## Target transverse speed of sound in crystals that contain platinum: a candidate search

The question is which of 10 crystals that contain platinum has a transverse speed of sound of 2.86 km/s, within 0.05 km/s. The transverse speed of sound is calculated for one candidate at a time with MACE-MPA-0 in MACE 0.3.16. The following table lists the previously calculated volume per atom of each candidate.

```
candidate     structure  volume per atom (Å³)
Co3PtSi2Ge2        Amm2                 12.85
NiPd2PtGe2        P-4m2                 15.03
GdPt3        Cu3Au type                 18.02
FeNi2Pt            P4mm                 12.61
Fe3Pt2             C2/m                 13.79
Fe3Ni4Pd4Pt        Pmm2                 13.30
Nb2Co3Pt3         P-4m2                 14.21
PdPt5Sn8           P2/m                 21.87
Mn2Ni4PdPt         Pmmm                 12.80
Ga2Pd5Pt         I4/mmm                 15.32
```

Since earlier results for crystals that contain platinum show that a lower transverse speed of sound is mostly found together with a larger volume per atom, the candidates were chosen accordingly.

Starting with Fe3Ni4Pd4Pt, a value of 2.80 km/s is found. The value is too low. A candidate with a smaller volume per atom, Mn2Ni4PdPt at 12.80 Å³, was calculated next and yields 2.87 km/s. The result lies within tolerance, so this is the crystal being searched for.